# Searching crystals of space group P6/mmm for a given Debye temperature

Find which of 16 crystals of space group P6/mmm has a Debye temperature within 30.0 K of 120.6 K. Each candidate is calculated in turn, using SevenNet-0 in SevenNet. The table gives the known mean atomic mass of each candidate.

\begin{tabular}{lr}
\hline
candidate & mean atomic mass (u) \\
\hline
YbPd5 & 118 \\
Mn3CdGe2 & 70 \\
CrB2 & 25 \\
FeB2 & 26 \\
NbFe6Si6 & 46 \\
LiGa2 & 49 \\
ScTi6Sn6 & 80 \\
MoB2 & 39 \\
MgB2 & 15 \\
TaB2 & 68 \\
RbSrAu10 & 179 \\
TaCo6Ge6 & 75 \\
LaLuRh6B4 & 81 \\
Mn3ZnGe2 & 63 \\
TiB2 & 23 \\
CdFe & 84 \\
\hline
\end{tabular}

Among crystals of space group P6/mmm, a higher mean atomic mass has mostly gone with a lower Debye temperature in earlier results, and we use this to choose.

Candidate 1 is TaB2, with a Debye temperature of 450.6 K.

Too high. We therefore take YbPd5, whose mean atomic mass is higher (118 u), and obtain 252.1 K.

The value is too high. Moving to a higher mean atomic mass, RbSrAu10 (179 u) gives 136.8 K.

We have found the crystal matching 120.6 K, after three runs.